**MgCdS2 (P3m1): solving for the strain along [11-20] under uniaxial stress at a wanted volume per atom**

Calculations with PBEsol in VASP were used to find the strain along [11-20] under uniaxial stress at which the volume per atom of MgCdS2 (P3m1) is 23.52 Å³, within 0.01 Å³. Only -3, -2, -1 and 0 % can be run, and nothing in between.

At 0 % the result is 23.66 Å³.

Current result: too high. Stretching a crystal usually gives it more volume, so the correction points one way, and −1 % is the next run. It gives 23.59 Å³.

The last two runs, joined by a straight line, reach the target at roughly −2.0 %. At −2 %, the nearest possible setting, the result is 23.52 Å³.

That is close enough to 23.52 Å³ to be within the tolerance, so no further runs are needed.